Here we search for the pressure that brings the volume per atom of Ga5As3N2 (Imm2) to 16.7 Å³, to within 0.1 Å³. Each trial is a calculation with LDA in SIESTA. Only 0, 3, 6 and 12 GPa are available as settings for the runs, and any answer must be chosen from among them.

The first run is made at 0 GPa and gives a value of 17.2 Å³.
Since the result so far is too high and since pressure lowers the volume per atom, the sensible next step is 3 GPa. Running it gives 16.7 Å³.
That result is close enough to the target, 16.7 Å³, and the search ends after two runs.